A crystal with a density of 3.964 g/cm³ within 0.300 g/cm³ is sought among 12 crystals that contain nitrogen. The calculations, performed one candidate at a time, employ PBEsol in Quantum ESPRESSO.

The following table gives the known mean atomic mass for all candidates.

```json
[
  {"candidate": "BaSrH3NO6 (P-6)", "mean atomic mass (u)": 28},
  {"candidate": "SrCa2PN (P4/mmm)", "mean atomic mass (u)": 43},
  {"candidate": "Zr3Hf3CN5 (P2/m)", "mean atomic mass (u)": 74},
  {"candidate": "Hf3CdN4 (Pm-3m)", "mean atomic mass (u)": 88},
  {"candidate": "AlGaIn4N6 (P3m1)", "mean atomic mass (u)": 53},
  {"candidate": "Cd3N (P-6m2)", "mean atomic mass (u)": 88},
  {"candidate": "Ti3VC2N2 (R3m)", "mean atomic mass (u)": 31},
  {"candidate": "ZnAl2GeN4 (Pm)", "mean atomic mass (u)": 31},
  {"candidate": "B3AsPN (P3m1)", "mean atomic mass (u)": 25},
  {"candidate": "Al2Ga3InSb3N3 (P31m)", "mean atomic mass (u)": 65},
  {"candidate": "Sc4SeN3 (Pm-3m)", "mean atomic mass (u)": 38},
  {"candidate": "LiAgGeN2 (P-4m2)", "mean atomic mass (u)": 43}
]
```

For crystals that contain nitrogen, prior data suggest that the mean atomic mass and the density rise together: a higher mean atomic mass mostly coincides with a higher density. This relation is used to guide the search.

1. The first candidate is ZnAl2GeN4, with a calculated density of 4.704 g/cm³.
2. With the result too high, B3AsPN is selected for its lower mean atomic mass (25 u). Its calculated value is 4.054 g/cm³.

Its result meets the target of 3.964 g/cm³, so this is the crystal that was looked for.